Which biaxial strain in the (001) plane brings the mean nearest-neighbour distance of YHg (CsCl type) to 3.1976 Å, give or take 0.0020 Å? The answer comes from rSCAN calculations in VASP. The data set covers -2, -1, 0, +1 and +2 % and no intermediate settings.

At 0 %, the starting run gives 3.2117 Å.

The value so far is too high. Since stretching a crystal usually moves its atoms apart, the next run uses -2 %, which gives 3.1975 Å. Since this lies within the tolerance of the target, no further runs are needed.